## Picking out one of the crystals with the zinc-blende structure by its Fermi velocity

We are looking for a crystal among 8 crystals with the zinc-blende structure whose Fermi velocity is 5.9 ×10⁵ m/s to within 0.2 ×10⁵ m/s. The Fermi velocity is calculated for one candidate after another, using PBE+D3(BJ) in CP2K.

To guide the search, we can use the mean atomic mass of each candidate, which is already known and given in the table.

| candidate | mean atomic mass (u) |
|---|---|
| GaS | 50.89 |
| AgS | 69.97 |
| AgSe | 93.42 |
| CaSi | 34.08 |
| BiSb | 165.37 |
| NaS | 27.52 |
| AgTe | 117.73 |
| NaSb | 72.38 |

A useful guide here comes from earlier results for crystals with the zinc-blende structure. In these, a higher mean atomic mass is mostly found together with a higher Fermi velocity, and we chose candidates accordingly.

First we calculate CaSi, which gives 1.3 ×10⁵ m/s.

The result is below the target. Following the rule of thumb, we turn to a higher mean atomic mass and try BiSb (165.37 u), which gives 5.8 ×10⁵ m/s.

This is the crystal we were looking for, so the search ends here after two runs.